## A target Young's modulus among crystals of space group C2

Which of 10 crystals of space group C2 comes to a Young's modulus of 537.01 GPa, within 8.00 GPa, is found by calculating the candidates one after another with PET-OMat-S in UPET 0.3.1.

Previous calculations have established the volume per atom of every candidate. These values are collected in the following table.

| candidate | volume per atom (Å³) |
|---|---|
| Ta4AsP3 | 16.326 |
| TaNb3P4 | 16.098 |
| GaIn3Hg2Se8 | 29.908 |
| Si5Ge7 | 20.159 |
| Al2Cu2SeS3 | 19.490 |
| Cd2Ge2As3P | 25.532 |
| Ta2Nb4CN2 | 13.863 |
| Al2Ga2SbAsP2 | 23.586 |
| Ga2In4As5N | 24.875 |
| TaNb3N4 | 11.070 |

Earlier results for crystals of space group C2 show that those with a larger volume per atom mostly have a lower Young's modulus. This trend guides the choice among the candidates.

Starting with Si5Ge7, we find a Young's modulus of 114.16 GPa. The last result lies below the target, which calls for a smaller volume per atom. The candidate TaNb3N4, at 11.070 Å³, yields 534.75 GPa. This result is within the tolerance, and so this crystal is the answer to the search.